Goal: one of 13 crystals that contain tantalum with a formation energy of -1.0697 eV/atom, within 0.0400 eV/atom. Candidates are calculated singly with rVV10 in the unnamed code. I list below the known mean nearest-neighbour distance of the candidates, as obtained in earlier calculations.

<table>
<tr><th>candidate</th><th>structure</th><th>mean nearest-neighbour distance (Å)</th></tr>
<tr><td>TiTaMo2Se8</td><td>Pmm2</td><td>2.58</td></tr>
<tr><td>TaReTeSe3</td><td>P3m1</td><td>2.63</td></tr>
<tr><td>Ta2NbCN2</td><td>Pm</td><td>2.11</td></tr>
<tr><td>Ta3WSe6S2</td><td>P3m1</td><td>2.57</td></tr>
<tr><td>TaPb2BiO6</td><td>Pmm2</td><td>2.11</td></tr>
<tr><td>Ta3CN2</td><td>R32</td><td>2.26</td></tr>
<tr><td>Ta2W2Te3Se2S3</td><td>P3m1</td><td>2.60</td></tr>
<tr><td>TaMoS4</td><td>Cm</td><td>2.46</td></tr>
<tr><td>Ti2TaS6</td><td>C2/m</td><td>2.45</td></tr>
<tr><td>TaWTeSe3</td><td>P3m1</td><td>2.64</td></tr>
<tr><td>Ta2WTe2Se2S2</td><td>P3m1</td><td>2.63</td></tr>
<tr><td>TaWS4</td><td>P-3m1</td><td>2.47</td></tr>
<tr><td>TaWSeS3</td><td>P3m1</td><td>2.49</td></tr>
</table>

In earlier results for crystals that contain tantalum, the formation energy was mostly higher when the mean nearest-neighbour distance was larger. This guides the search. The first candidate is TaWS4, with a formation energy of -1.0111 eV/atom. The result is above the target. Next is Ti2TaS6, with a smaller mean nearest-neighbour distance of 2.45 Å, which gives -1.3565 eV/atom. The result is below the target. Next is TaMoS4, with a larger mean nearest-neighbour distance of 2.46 Å, which gives -1.0571 eV/atom. The result lies within the tolerance, so this crystal is the one sought.